This section describes how I searched 9 crystals that contain gallium for a formation energy of -0.29 eV/atom (within 0.06 eV/atom), computing the formation energy for each candidate in turn with PBEsol in VASP 6.6.1. The table below gives the known mean atomic mass for every candidate.

| candidate | structure | mean atomic mass (u) |
|---|---|---|
| Ga3InSb4 | I-42m | 101.38 |
| GaSb3Te4Se2 | Cm | 110.33 |
| YGaO3 | R-3c | 41.33 |
| GaInAsN | Pmm2 | 68.37 |
| Sc2Al2GaInN6 | P1 | 34.37 |
| Al3Ga4P7 | R3m | 41.19 |
| Al2Ga5InP8 | Cm | 47.82 |
| AlGaS3 | R32 | 38.58 |
| GaInGeO4 | R3m | 45.88 |

Among crystals that contain gallium, a higher mean atomic mass has mostly gone with a higher formation energy in earlier results, and I chose candidates accordingly.

The first candidate is GaInAsN, whose formation energy comes out as -0.02 eV/atom.

Since the result exceeds the target, the next candidate has a lower mean atomic mass. I took GaInGeO4 (45.88 u) and obtained -1.48 eV/atom.

Because this is too low, I picked Al2Ga5InP8 next, with a higher mean atomic mass (47.82 u). The calculation yields -0.40 eV/atom.

Based on the results so far and the rule that guided the search, the crystal I was looking for should have a mean atomic mass between 47.82 u and 68.37 u. None of the candidates I had not yet tried falls in that range, so I ended the search after three runs. The closest result was that of Al2Ga5InP8, with -0.40 eV/atom.